This search seeks the share of Ir replaced by Co at which the lattice parameter c of IrMo (Pmma) equals 4.710 Å within 0.010 Å, computed with SevenNet-0 in SevenNet 0.13.0. Calculations are available only at 0, 37.5, 62.5, 75 and 100 %.

At 37.5 %, the result is 4.793 Å. This is too high, and one run does not show the direction, so a second run follows at 62.5 %. It gives 4.736 Å.

The linear estimate is about 74 %. Its nearest available setting, 75 %, returns 4.710 Å. This satisfies the tolerance, and the search is complete after three runs.